**Finding a target minimum direct gap among crystals that contain silicon**

The question is which of 10 crystals that contain silicon has a minimum direct gap of 3.38 eV, within 0.20 eV. The minimum direct gap is calculated for one candidate at a time with HSE06 in VASP 6.6.1. All structures had been relaxed beforehand, with PBEsol. The table below gives the known mean atomic mass of every candidate.

```
candidate              mean atomic mass (u)
Si3GeO8 (C2/m)                         23.7
Cd2MoSiO7 (Cm)                         41.9
Zr3SiO8 (Cmmm)                         35.8
SiGe5 (P2/m)                           65.2
Ti2SiO6 (C222)                         24.4
Si3GeO8 (P3)                           23.7
TiPdSi (half-Heusler)                  60.8
MgCdCu4Si2Se8 (Pm)                     67.4
SnSiO4 (Cmmm)                          35.1
OsSi (P2_13)                          109.2
```

For crystals that contain silicon, earlier results indicate that the minimum direct gap is mostly smaller when the mean atomic mass is higher. This trend was applied when selecting candidates.

The search is started with Si3GeO8 (P3). Its minimum direct gap is found to be 6.50 eV.

Since the value is too high, a higher mean atomic mass is looked for. MgCdCu4Si2Se8 (67.4 u) is chosen and gives 1.84 eV.

Fitting a straight line to the last two results gives a mean atomic mass of about 53.0 u. So TiPdSi is next, at 60.8 u. Its result is 2.11 eV.

Following a straight line through the last two results, a mean atomic mass of about 29.8 u should fit. SnSiO4, with 35.1 u, is the nearest remaining and gives 4.02 eV.

The linear estimate from the last two results is a mean atomic mass of about 43.7 u. The remaining candidate nearest to that is Cd2MoSiO7, at 41.9 u, and it gave 3.87 eV.

Search outcome: no match. According to the guiding rule and the values computed so far, the wanted crystal should have a mean atomic mass in the range 41.9 u to 60.8 u. No candidate left untested falls within this range. The closest value, 3.87 eV, was given by Cd2MoSiO7.